The question was at which biaxial strain in its plane the band gap of InBiSe3 (single layer) reaches 0.771 eV, within 0.005 eV. It was answered by calculations with PBE+SOC in VASP. Structural relaxation had been carried out beforehand with PBE. Runs can only be carried out at the following settings: -1.6, -0.8, 0, +0.8 and +1.6 %.

The search was started at 0 %, where 0.793 eV was obtained. Too high a value was obtained, and one run does not show which way to go. A second run at -1.6 % gave 0.846 eV. A linear estimate from the last two runs puts the target at about +0.66 %, so the nearest setting available, +0.8 %, was used next. It gave 0.773 eV. The target of 0.771 eV is met within the tolerance, so no further runs were needed.